### Search for the biaxial strain in the plane normal to [001] at which MgSe (rock salt) reaches a given shortest interatomic distance

For MgSe (rock salt), the biaxial strain in the plane normal to [001] is varied until the shortest interatomic distance comes to 2.739 Å within 0.003 Å. Runs use the unnamed code with PBE. Only the settings 0, +0.5, +1.5 and +2 % are available for runs.

A first run at 0 % yields 2.754 Å. The first run was made at an end of the range, and its value exceeds the target. This leaves settings on one side only, and +1.5 %, run next, gives 2.730 Å. The linear estimate from the last two runs is about +0.94 %. The next run uses the nearest available setting, +0.5 %, and gives 2.746 Å. Between +0.5 % and +1.5 %, two neighbouring settings, the result passes 2.739 Å without either run falling within the tolerance. The best available setting is +0.5 %, with 2.746 Å, and a linear estimate puts the target at about +0.94 %.